Target: a work function of 3.33 eV, with a tolerance of 0.07 eV. Candidates: 8 films with (100) faces that contain nitrogen. Each is calculated in turn with LDA in Quantum ESPRESSO 7.5. For each candidate, the mean nearest-neighbour distance from earlier calculations is listed here.

\begin{tabular}{lrrr}
\hline
candidate & crystal structure & film & mean nearest-neighbour distance (Å) \\
\hline
YSc5N6(100) & C2/m & 4.8 Å & 2.0660 \\
WMoN2(100) & Pnnm & 4.9 Å & 2.0650 \\
Y2Sc2InN5(100) & C2/m & 18.8 Å & 2.1973 \\
HfTi5N6(100) & C2/m & 4.5 Å & 1.9924 \\
Sc3AlIn2N6(100) & C2/m & 4.7 Å & 2.0711 \\
ZrTiN(100) & Pmn2\_1 & 4.7 Å & 2.0004 \\
Cu2IN(100) & I-4m2 & 5.3 Å & 1.9629 \\
P3N5(100) & Imm2 & 6.5 Å & 1.6271 \\
\hline
\end{tabular}

Earlier results for films with (100) faces that contain nitrogen point to a trend. A larger mean nearest-neighbour distance mostly comes with a smaller work function, so we pick candidates accordingly.

1. The first candidate is ZrTiN(100), with a work function of 3.64 eV.
2. The value is above the target. A larger mean nearest-neighbour distance is therefore sought, and WMoN2(100) (2.0650 Å) is calculated next, giving 5.00 eV.
3. The rule of thumb fails for WMoN2(100), whose result moved away from the target. The mean nearest-neighbour distance alone does not settle it, so we keep going. A larger mean nearest-neighbour distance should lower the result, so Sc3AlIn2N6(100) (2.0711 Å) is calculated next, giving 4.17 eV.
4. The last value is too high. A larger mean nearest-neighbour distance points to Y2Sc2InN5(100), at 2.1973 Å, which gives 3.36 eV.

The result is close enough to 3.33 eV, so we have found the crystal we were after.